The search covers 10 crystals that contain boron. Goal: a maximum zone-centre phonon frequency without LO shift of 713.98 cm⁻¹, within 10.00 cm⁻¹. Each candidate is run separately with PET-OMat-S in UPET.

The bulk modulus of every candidate is known from earlier calculations and listed below.

| candidate | structure | bulk modulus (GPa) |
|---|---|---|
| Sc3InB | Pm-3m | 76 |
| Fe3Co5B4 | Amm2 | 242 |
| In2B2SbAs2P | Pmm2 | 72 |
| CaZrNi6B | P4mm | 147 |
| MoB2 | P6/mmm | 281 |
| HfWB | P3m1 | 186 |
| Al2B3As5 | R3m | 91 |
| Fe3B | Cmcm | 167 |
| Co4B3 | C2/c | 260 |
| La3AlB | Pm-3m | 45 |

The choice rests on earlier results for crystals that contain boron. There, the maximum zone-centre phonon frequency without LO shift is mostly higher where the bulk modulus is higher.

1. To begin, Sc3InB was calculated. It gives 414.95 cm⁻¹.
2. Too low. A crystal with a higher bulk modulus comes next: Fe3Co5B4, at 242 GPa. It gives 539.21 cm⁻¹.
3. The last result is below the target, so the search moves to a higher bulk modulus. MoB2, with 281 GPa, gives 855.15 cm⁻¹.
4. Joining the last two results by a straight line points to a bulk modulus of roughly 264 GPa. Co4B3 lies nearest with 260 GPa and yields 720.01 cm⁻¹.

This is the crystal that was looked for.